Which of the crystals of space group I-4m2 comes closest to the wanted formation energy

Candidates from a set of 14 crystals of space group I-4m2 are calculated in turn, with PBEsol in the unnamed code, until one has a formation energy within 0.100 eV/atom of −2.009 eV/atom.

Earlier calculations give the mean nearest-neighbour distance for every candidate. The values are as follows.

```
candidate	mean nearest-neighbour distance (Å)
LuScNb2O8	1.891
SnC	2.072
Zr4CN2	2.246
MgZn4O5	1.970
Si4Pb	2.429
AlCoCuRu	2.556
Ti4CN2	2.058
La3Si2N3O4	2.090
InCuAg2	2.841
Hf4CN2	2.224
Sc2SeS2	2.499
Hf2SiSnO8	1.839
Sc3Ta2N3O4	2.021
ZnCd4Te4Se	2.712
```

In earlier results for crystals of space group I-4m2, the mean nearest-neighbour distance and the formation energy mostly rise together: a larger mean nearest-neighbour distance comes with a higher formation energy. The search uses this. For the first candidate, AlCoCuRu, the calculated formation energy is −0.076 eV/atom. A value above the target calls for a smaller mean nearest-neighbour distance. The choice is SnC, whose mean nearest-neighbour distance is 2.072 Å, and its result is 1.237 eV/atom. The rule of thumb fails for SnC, whose result moved away from the target. The mean nearest-neighbour distance is therefore only a partial guide, and the search continues. To bring the value down, a candidate with a smaller mean nearest-neighbour distance is taken: Hf2SiSnO8, at 1.839 Å. The result is −2.784 eV/atom. A linear estimate places the target at a mean nearest-neighbour distance of about 1.884 Å. Among those not yet calculated, LuScNb2O8 comes closest with 1.891 Å. It yields −3.017 eV/atom. The value for LuScNb2O8 went against the rule of thumb, away from the target. This shows that the mean nearest-neighbour distance does not account for everything. The search carries on. To raise the value, a candidate with a larger mean nearest-neighbour distance is taken: Ti4CN2, at 2.058 Å. The result is −1.439 eV/atom. The last two results, taken on a straight line, point to a mean nearest-neighbour distance near 1.998 Å. The next candidate is therefore Sc3Ta2N3O4, at 2.021 Å, which gives −2.065 eV/atom. The search is complete. This crystal is the one that was looked for.